### Screening crystals that contain gallium for a given maximum zone-centre phonon frequency without LO shift

Here is how I searched 10 crystals that contain gallium for a maximum zone-centre phonon frequency without LO shift of 206.2 cm⁻¹, to within 20.0 cm⁻¹. Each candidate was calculated separately with PBEsol in the unnamed code. The table below lists the bulk modulus of each candidate, which I took from earlier calculations.

| candidate | structure | bulk modulus (GPa) |
|---|---|---|
| GaIn6Sb7 | R3 | 43.89 |
| GaIn6P7 | R3 | 69.03 |
| GaIn6As7 | R3 | 57.23 |
| Ga6SbAsP4 | C222 | 75.03 |
| AlGaInSb3 | Cm | 49.27 |
| Ga2In5Sb7 | R3m | 44.27 |
| Ga2In5N7 | R3m | 144.68 |
| Zn2GaPN4 | I-4 | 195.37 |
| GaIn5P6 | P3m1 | 68.50 |
| ScGa3C3 | P6_3/mmc | 164.54 |

From what we already know about crystals that contain gallium, a higher maximum zone-centre phonon frequency without LO shift usually comes with a higher bulk modulus. That guided the next pick.

The first crystal I calculated was GaIn6P7, which gave 346.7 cm⁻¹.

Too high. Next I took GaIn6Sb7, whose bulk modulus is lower (43.89 GPa), and got 197.6 cm⁻¹.

That makes this the crystal I was after, matching 206.2 cm⁻¹ closely enough.